Out of 11 crystals of space group Cmmm, which one has a density of 4.8 g/cm³, to within 0.3 g/cm³? I calculated the candidates one by one with PBE in VASP 6.6.1. The mean atomic mass is already known for every candidate, as listed below.

```
candidate  mean atomic mass (u)
Li4TaO                       37
Be                            9
ScAs4                        69
Ir4W                        191
Sm3H                        113
Ta2AlC2N                     71
Sb3Se                       111
TiB4                         18
Li3ZrO                       26
Li3AgB5                      20
MnRhBi3                     157
```

In crystals of space group Cmmm, the mean atomic mass and density have tended to move together in earlier results: a higher mean atomic mass mostly means a higher density. That guides the search.

I started with Sb3Se, whose density comes out as 7.1 g/cm³. The value is above the target. A crystal with a lower mean atomic mass is needed, so I took ScAs4 (mean atomic mass of 69 u), and it gives 5.3 g/cm³. Too high, so the next choice is Li4TaO, whose mean atomic mass is lower at 37 u. The result is 5.2 g/cm³. That is too high, so the next candidate should have a lower mean atomic mass: Li3ZrO, with 26 u. It gives 3.0 g/cm³. To sum up the four runs: the results and the search rule point to a mean atomic mass somewhere between 26 u and 37 u for the crystal we want. Looking through the candidates not yet tried, none has a mean atomic mass in that interval. The best result so far remains 5.2 g/cm³, for Li4TaO.